### A crystal with a set heat capacity at 300 K among crystals that contain arsenic

Which of 13 crystals that contain arsenic has a heat capacity at 300 K of 23.55 J/(K·mol of atoms), within 0.20 J/(K·mol of atoms)? Heat capacity at 300 K is calculated one candidate at a time with PET-OMAD-S in UPET.

Each candidate already has a calculated mean nearest-neighbour distance, listed below.

<table>
<tr><th>candidate</th><th>structure</th><th>mean nearest-neighbour distance (Å)</th></tr>
<tr><td>B2SbAs</td><td>R3m</td><td>2.116</td></tr>
<tr><td>Al6AsN5</td><td>P31m</td><td>1.941</td></tr>
<tr><td>GaAl3As4</td><td>P-4m2</td><td>2.458</td></tr>
<tr><td>Ba2Mg4Bi3As</td><td>Cm</td><td>2.948</td></tr>
<tr><td>Ga3As2N</td><td>I-4m2</td><td>2.240</td></tr>
<tr><td>FeAsS</td><td>P2_1/c</td><td>2.226</td></tr>
<tr><td>Al3GaAs3P</td><td>R3m</td><td>2.419</td></tr>
<tr><td>CaAuAs</td><td>half-Heusler</td><td>2.808</td></tr>
<tr><td>KSnAs</td><td>P6_3mc</td><td>2.900</td></tr>
<tr><td>BaLiAs</td><td>P6_3/mmc</td><td>2.910</td></tr>
<tr><td>In4As3P</td><td>P-43m</td><td>2.591</td></tr>
<tr><td>SrMg2As2</td><td>P-3m1</td><td>2.769</td></tr>
<tr><td>Nb2Fe2SbAs</td><td>P-4m2</td><td>2.492</td></tr>
</table>

The choice is guided by earlier results for crystals that contain arsenic: where the mean nearest-neighbour distance is larger, the heat capacity at 300 K is mostly higher. Beginning with Al6AsN5, the result is 17.14 J/(K·mol of atoms). That is too low, so the next candidate has a larger mean nearest-neighbour distance: SrMg2As2, with 2.769 Å. It gives 23.87 J/(K·mol of atoms). The result is too high, so In4As3P follows, its mean nearest-neighbour distance smaller at 2.591 Å. Result 23.59 J/(K·mol of atoms). This crystal meets the target of 23.55 J/(K·mol of atoms) within tolerance. Search ends.